## Selection of crystals of space group R3m by effective hole mass

The task is to identify which of 9 crystals of space group R3m has an effective hole mass of 0.24 mₑ, within 0.03 mₑ. The effective hole mass is calculated for one candidate at a time with AM05 in VASP. Structural relaxation was carried out in advance with PBEsol, not with the method used for the values reported here. Earlier calculations provide the band gap for each candidate. These values are given in the following table.

\begin{tabular}{lr}
\hline
candidate & band gap (eV) \\
\hline
YScGaInN4 & 0.930 \\
Ga4InAs2P3 & 0.819 \\
Si4Ge3SnC8 & 1.209 \\
Zn5Te3S2 & 0.380 \\
ScZnAlO4 & 2.581 \\
Si4GeSn3C8 & 0.872 \\
TiSnPb2O6 & 2.565 \\
ScZnInO4 & 1.896 \\
Ga3In2P5 & 0.849 \\
\hline
\end{tabular}

Previous results for crystals of space group R3m suggest that a larger band gap is mostly accompanied by a larger effective hole mass. The next candidate is chosen on this basis.

1. The first candidate is ScZnAlO4, whose effective hole mass comes out as 1.09 mₑ.
2. With the result too high, a candidate with a smaller band gap is selected, namely YScGaInN4 at 0.930 eV. It yields 0.62 mₑ.
3. Since the result exceeds the target, the next candidate should have a smaller band gap. This is Zn5Te3S2 (0.380 eV), which gives 0.22 mₑ.

This crystal meets the target of 0.24 mₑ within the tolerance and is the one sought.